Here we search among 10 films that contain tantalum for a crystal with a maximum atomic spin moment of 2.935 μB, give or take 0.100 μB. Each candidate is calculated separately with PBEsol in VASP. The mean nearest-neighbour distance of each candidate is already known from earlier calculations, and the table below lists it.

```
candidate	crystal structure	film	mean nearest-neighbour distance (Å)
TaCrO4(100)	Cmmm	9.7 Å	1.910
TaFeO4(001)	P2_1/c	10.2 Å	1.912
TaVN(100)	P4/nmm	6.1 Å	2.035
Ta2FeNiB4(001)	–	8 Å, Fe at the surface	1.987
Ta3Mo2N5(10-10)	–	8 Å, Mo at the surface	2.055
Ta3V2N5(10-10)	–	8 Å, V at the surface	2.029
TiTa2(110)	–	14 Å, Ti at the surface	2.741
Ta2CoMo(110)	Heusler	8.8 Å	2.604
ScTaFeRu(110)	P4mm	6.6 Å	2.578
Ta5Co9Ag6(0001)	–	10 Å, Ag at the surface	2.449
```

Earlier work on films that contain tantalum shows a trend that helps here, since a larger mean nearest-neighbour distance tends to come with a smaller maximum atomic spin moment. Following this trend, we can pick the next candidate more sensibly. For Ta2FeNiB4(001), the first candidate, the result is 1.354 μB. That falls short of the target, so we move to a smaller mean nearest-neighbour distance and calculate TaCrO4(100) (1.910 Å). The result is 2.998 μB. That is close enough to 2.935 μB, which makes this crystal the one we wanted. We needed two runs to find it.